Among 11 crystals that contain mercury, the search looks for one with a maximum zone-centre phonon frequency without LO shift of 261.34 cm⁻¹ (within 5.00 cm⁻¹). Each candidate is calculated separately with r2SCAN in GPAW 26.7.0. The table below lists the bulk modulus of each candidate, taken from earlier calculations.

```json
[
  {"candidate": "HgTe (P3_221)", "bulk modulus (GPa)": 15.02},
  {"candidate": "HgZnTe2 (P3m1)", "bulk modulus (GPa)": 43.42},
  {"candidate": "Cd2HgTe2S (P3m1)", "bulk modulus (GPa)": 44.88},
  {"candidate": "LiHg (CsCl type)", "bulk modulus (GPa)": 35.94},
  {"candidate": "GaAgHg2Te4 (I-4)", "bulk modulus (GPa)": 43.11},
  {"candidate": "Hg3TeS2 (P3m1)", "bulk modulus (GPa)": 49.33},
  {"candidate": "Cd2HgTe2Se (I-4m2)", "bulk modulus (GPa)": 43.82},
  {"candidate": "Hg3Se2S (I-4m2)", "bulk modulus (GPa)": 52.27},
  {"candidate": "Zn3HgSeS3 (P3m1)", "bulk modulus (GPa)": 68.14},
  {"candidate": "HgCdTe2 (P3m1)", "bulk modulus (GPa)": 40.23},
  {"candidate": "HgS (P6_3mc)", "bulk modulus (GPa)": 57.90}
]
```

For crystals that contain mercury, the bulk modulus and the maximum zone-centre phonon frequency without LO shift have mostly risen together in earlier results. Those with a higher bulk modulus tend to have a higher maximum zone-centre phonon frequency without LO shift, and this guides the choice. For the first candidate, HgS, the calculation gives 282.48 cm⁻¹. Too high, so the next choice is Hg3TeS2, whose bulk modulus is lower (49.33 GPa). The result is 267.34 cm⁻¹. Drawing a straight line through the last two points gives a bulk modulus of roughly 45.93 GPa for the target, and the nearest remaining candidate, Cd2HgTe2S (44.88 GPa), yields 258.67 cm⁻¹. The search stops here, since this crystal is the one that was looked for.